The question is this. At which biaxial strain in the (100) plane does the volume per atom of W2Si3Ge (Amm2) reach 14.482 Å³, within 0.070 Å³? Calculations with PBEsol in VASP will answer it. Only the settings -3, -1.5, 0, +1.5 and +3 % can be computed. Values between them are not available.

The first setting is 0 %. It gives 13.760 Å³.

So far the result is too low. It is known that stretching a crystal usually gives it more volume. The search therefore moves to +3 %. The value there is 14.445 Å³. The target of 14.482 Å³ is thus met. The search required two runs.